Matching a wanted elastic constant C12 among crystals of space group P3m1

The task: find, among 10 crystals of space group P3m1, a crystal whose elastic constant C12 comes within 4.00 GPa of 141.57 GPa. VASP computes one candidate after the other with LDA.

The following table collects the formation energy of each candidate, as known from earlier calculations.

```
candidate   formation energy (eV/atom)
Mg3ZnSe4                       -1.0830
ScGaN2                         -1.3106
Al3SbAsP                       -0.3455
Ga3SbAsP                       -0.2284
GaInSbAs                       -0.1579
CaZrO3                         -3.6163
Sc2Al3GaN6                     -1.5819
B3SbAsP                         0.0833
GaAlSb2                        -0.1184
Ga3AsP2                        -0.3753
```

The search draws on a trend in earlier results for crystals of space group P3m1. Those with a higher formation energy mostly show a lower elastic constant C12. First up is Ga3SbAsP, yielding 43.46 GPa. Too low. We turn to ScGaN2, whose formation energy is lower at -1.3106 eV/atom, and obtain 129.52 GPa. A straight line through the last two results puts the target at a formation energy of about -1.4621 eV/atom. Of the remaining candidates, Sc2Al3GaN6 comes nearest with -1.5819 eV/atom, and it gives 139.00 GPa. This is the crystal the search is after, found after three runs.